Among 12 crystals of space group C2/m, one with an effective electron mass of 0.60 mₑ within 0.02 mₑ is the goal. We compute the effective electron mass candidate by candidate with rev-vdW-DF2 in VASP 6.6.1. Earlier calculations supply the band gap for all candidates, and the table below lists them.

```
candidate    band gap (eV)
GaSe                   0.5
AlSe                   1.3
GaB3N4                 1.5
GeSnBi4Te8             0.4
CdSnCl4                2.8
Hf2SnS6                0.6
InSe                   0.6
BiBr3                  2.6
SiGe3O8                2.1
ZnGeO2                 0.9
Bi6Te3Se4S2            0.7
AlB2N3                 2.9
```

The choice follows a trend from earlier results for crystals of space group C2/m: those with a larger band gap mostly have a larger effective electron mass.

A calculation for GeSnBi4Te8, the first candidate, yields 0.12 mₑ. Since the value is too low, the search moves to BiBr3, whose band gap is larger at 2.6 eV. Its result is 0.60 mₑ. This crystal fits the target of 0.60 mₑ, and the search concludes after two runs in total.